Which of 13 crystals of space group P-3m1 that contain selenium has a volume per atom of 31.5 Å³, within 0.4 Å³? We calculate the volume per atom with PBE in VASP, one candidate at a time. For every candidate, the mean atomic mass is known in advance and listed below.

| candidate | mean atomic mass (u) |
|---|---|
| Bi2Se5 | 116.1 |
| Mg5CdSe6 | 59.0 |
| MgCd2Se3 | 81.0 |
| InBiSe4 | 106.6 |
| PdPt3Se8 | 110.3 |
| MgZn2TeSe2 | 73.4 |
| Ti2Se3 | 66.5 |
| MgCd3Se4 | 84.7 |
| ZrGa2Se2 | 77.7 |
| AlHgSe2 | 96.4 |
| InBSe2 | 70.9 |
| Ga2SnSe4 | 82.0 |
| Sb5Se | 114.6 |

Earlier results for crystals of space group P-3m1 that contain selenium show that those with a higher mean atomic mass mostly have a larger volume per atom as well. We use this to guide the choice among the candidates. Our first calculation is for InBiSe4, with a result of 26.6 Å³. The result is below the target. We therefore move to a higher mean atomic mass and try Sb5Se (114.6 u), which gives 31.3 Å³. This is the crystal that meets the target, found after two runs.